The question for Pb2TeSe (Pm) is at which biaxial strain in the (010) plane its minimum direct gap reaches 0.575 eV, within 0.020 eV. We answer it with PBE calculations in CP2K. The choice is restricted to the settings we can actually run, which are -3, -1.5, 0, +1.5 and +3 %.

We start at 0 % and get 0.484 eV. That is too low, and one run does not show which way to move, so the second run goes at +1.5 %. It gives 0.569 eV. Good enough: it is inside the tolerance band around 0.575 eV, so no further runs are needed.